For 10 point defects in crystals that contain antimony, the task is to find one whose change in volume per atom equals 0.72 % within 0.10 %, by calculating the change in volume per atom of single candidates in VASP with rev-vdW-DF2. The following values of distance to the site's neighbours were taken from earlier calculations on the candidates.

| candidate | crystal structure | defect | mean distance to neighbours (Å) |
|---|---|---|---|
| AuGe2SbTe5 | P3m1 | Pb-doped, cell of 36 atoms | 3.1883 |
| Sb2Te2S | R3m | 7.14% Bi, +1.2% biaxial strain in the (0001) plane | 3.1652 |
| SnBiSbTe4 | R3m | P-doped, cell of 28 atoms | 2.9761 |
| Sb4Te3Se3 | P-1 | Pb-doped, cell of 30 atoms | 3.1353 |
| GeBiSbSe4 | R3m | Ti-doped, cell of 28 atoms | 2.6552 |
| Ge2Sb2Te5 | P-3m1 | 12.5% Ti | 2.8562 |
| Sc2GeSb2Se7 | P-3m1 | 14.3% I | 3.4128 |
| GeBiSb3Te7 | P3m1 | Sn-doped, cell of 36 atoms | 3.1399 |
| GeSb4Te7 | P-3m1 | P-doped, cell of 36 atoms | 2.8183 |
| GeBi3SbTe7 | P3m1 | I-doped, cell of 36 atoms | 3.2596 |

In earlier results for point defects in crystals that contain antimony, the distance to the site's neighbours and the change in volume per atom mostly rise together: a larger distance to the site's neighbours goes with a larger change in volume per atom. This trend is used in selecting the next candidate.

Sc2GeSb2Se7 with 14.3% I was calculated first and yielded 3.79 %. To bring the value down, the search moved to a smaller distance to the site's neighbours: P-doped SnBiSbTe4, with 2.9761 Å, gave −2.95 %. A straight line through the last two results put the target at a distance to the site's neighbours of about 3.2139 Å. Of the remaining candidates, Pb-doped AuGe2SbTe5 came nearest (3.1883 Å) and gave 0.59 %. Being below the target, the result points to a larger distance to the site's neighbours. For I-doped GeBi3SbTe7 (distance to the site's neighbours 3.2596 Å), the calculation gave 1.04 %. After four runs, the search was concluded. According to the guiding rule and the values computed so far, a suitable crystal would be expected to have a distance to the site's neighbours in the range from 3.1883 Å to 3.2596 Å. None of the remaining candidates lies in this range. Of the crystals examined, Pb-doped AuGe2SbTe5 came closest, with 0.59 %.